At which strain along [110] under uniaxial stress does Sn (diamond) reach a mean nearest-neighbour distance of 2.817 Å, within 0.001 Å? We answer this with PBEsol calculations in Quantum ESPRESSO. Runs can only be done at -2.4, -1.6, -0.8 and 0 %.

We start at -0.8 % and obtain 2.824 Å. So far the result is too high. Given that stretching a crystal usually moves its atoms apart, -2.4 % is the natural next step, and it gives 2.812 Å. The linear estimate from the last two runs is about -1.73 %. At -1.6 %, the nearest setting available, the result is 2.817 Å. That is close enough to the target of 2.817 Å, and the search stops here.